## The minimum direct gap of crystals of space group I-4 that contain oxygen: a search for a wanted value

Using GPAW with PBE, we calculate the minimum direct gap of 12 crystals of space group I-4 that contain oxygen one at a time, until one reaches 0.94 eV within 0.20 eV. Below, the candidates are listed with their mean atomic mass, which we know beforehand.

\begin{tabular}{lr}
\hline
candidate & mean atomic mass (u) \\
\hline
YMg4NbO8 & 29.1 \\
InAgW2O8 & 59.9 \\
ZrHfSi2O8 & 37.8 \\
CrAgMoBiO8 & 49.4 \\
GaPO4 & 27.4 \\
ZrSi2GeO8 & 29.0 \\
BaSrSnPbO6 & 64.7 \\
SnO2 & 50.2 \\
ScPO4 & 23.3 \\
SiO2 & 20.0 \\
Mg4NbAlO8 & 24.7 \\
SiGeSn2O8 & 38.8 \\
\hline
\end{tabular}

For crystals of space group I-4 that contain oxygen, earlier results suggest a simple trend: the mean atomic mass and the minimum direct gap tend to move in opposite directions, so a higher mean atomic mass mostly means a smaller minimum direct gap. We let this trend guide the search.

We begin with YMg4NbO8, which gives 3.19 eV. Since the value is too high, the next candidate should have a higher mean atomic mass. We take CrAgMoBiO8, with 49.4 u, which gives 1.47 eV. From a linear estimate based on the last two runs, the target should lie at a mean atomic mass near 55.7 u. The closest candidate left is InAgW2O8, with 59.9 u. Its result is 0.84 eV. The result lies within the tolerance, which makes this the crystal sought. No further candidates need to be checked.